Which of 14 crystals of space group Pmn2_1 has a mean nearest-neighbour distance of 2.3402 Å, within 0.0200 Å? The mean nearest-neighbour distance is calculated with LDA in CP2K, one candidate at a time.

The following table lists the known mean atomic mass of each candidate:

| candidate | mean atomic mass (u) |
|---|---|
| ZnAg2SnS4 | 66.01 |
| ZnNiAs2Te2 | 88.19 |
| ZrTiSn2 | 94.13 |
| ZrTiSi2 | 48.82 |
| Cd2TeS | 96.12 |
| AgGaS2 | 60.43 |
| AlInAsP | 61.92 |
| Zr2SiGe | 70.79 |
| In2PBr | 85.13 |
| Ge7C | 65.05 |
| GaCuS2 | 49.35 |
| GeSn2C | 80.52 |
| InAlSb2 | 96.33 |
| Si3Ge | 39.22 |

Among crystals of space group Pmn2_1, a higher mean atomic mass usually goes with a larger mean nearest-neighbour distance. The search uses this as a guide.

1. The search opens with AgGaS2. Its mean nearest-neighbour distance is 2.2797 Å.
2. That is too low, so the next candidate should have a higher mean atomic mass. The choice is ZnAg2SnS4, whose mean atomic mass is 66.01 u. It gives 2.3530 Å.

It lies within the tolerance, so this is the crystal that was sought. The search took two runs.